At what biaxial strain in the (0001) plane does the strain normal to the plane of Hf2Ta3C5 (R-3m) reach -0.682 %, to within 0.100 %? We answer this with calculations using PBEsol in the unnamed code. The calculations can be carried out only at the following settings: -2, -1, +1 and +2 %.

We begin at +2 % and obtain -1.233 %. As the current value is too low and a crystal that is stretched in a plane usually gets thinner across it, the search moves to -1 %. This gives 0.643 %. The straight line through the last pair of points crosses the target at about +1.1 %, so the next run is at +1 %, the nearest setting. It yields -0.621 %. We are within the tolerance, so the search is complete.